The question is at which strain along [010] under uniaxial stress the volume per atom of AlGaSbP (Pmm2) reaches 24.284 Å³, within 0.020 Å³. I answered it with calculations using PBEsol in Quantum ESPRESSO 7.5. Settings other than -3.6, -2.4, -1.2 and 0 % could not be run, so only those values are covered.

At −1.2 %, the first calculation comes out at 24.129 Å³.

The value so far is too low. Since stretching a crystal usually gives it more volume, the next setting to try is 0 %, which gave 24.277 Å³.

That matches 24.284 Å³ within tolerance, so the search is done.